This search covers 12 point defects in crystals that contain oxygen. The goal is a gap between filled and empty levels of 3.96 eV, within 0.20 eV. Candidates are calculated one at a time with PBE in VASP.

Earlier calculations give the change in volume per atom of every candidate. These values are listed below.

```
candidate	crystal structure	defect	change in volume (%)
ZrO2	P2_1/c	Si-doped, cell of 24 atoms	-2.4
Mg4SiSnO8	F-43m	Cd-doped, cell of 28 atoms	3.3
LaYAl2O6	R32	Bi-doped, cell of 40 atoms	0.8
MgZnO2	R3m	25% F, +3% biaxial strain in the (0001) plane	9.1
Al2Ga2SiO8	Cm	Zn-doped, cell of 26 atoms	2.8
ZnCdO2	R3m	N-doped, cell of 28 atoms	0.0
GdVO4	I4_1/amd	16.7% Ge	0.3
HfSn3O8	P2/m	12.5% N	1.9
TiGe2SnO6	R3m	Nb-doped, cell of 40 atoms	1.8
Y4ZrHfO10	Amm2	Sc-doped, cell of 32 atoms	-1.6
InNi2SbO6	R3	25% Zn	0.9
ZnO	wurtzite	25% Al	3.9
```

Earlier results for point defects in crystals that contain oxygen show a trend. Those with a larger change in volume per atom mostly have a smaller gap between filled and empty levels. We use this to choose the next candidate.

InNi2SbO6 with 25% Zn is calculated first. Its gap between filled and empty levels is 0.15 eV.

The last result is too low. We therefore try Si-doped ZrO2, whose change in volume per atom of -2.4 % is smaller. This gives 3.87 eV.

This crystal meets the tolerance. The search ends after two runs.